**Finding the thickness of a film with (110) faces that gives InAlN2 (I-42d) a chosen ionisation energy**

Let's find the thickness of a film with (110) faces at which the ionisation energy of InAlN2 (I-42d) hits 6.435 eV, within 0.004 eV. We use GPAW with PBE0@PBE for each run. We took the structures as relaxed with PBE and did not relax them again. Keep in mind that runs are possible only at 5, 6.7, 8.4 and 10.1 Å, and at no other setting.

At 10.1 Å, our first calculation comes out at 6.509 eV. Since the first run sat at one end of the range and its value was already too high, there is only one direction left to go. So we move to 8.4 Å, which gives 6.433 eV. This is close enough to 6.435 eV, and we can stop after two runs.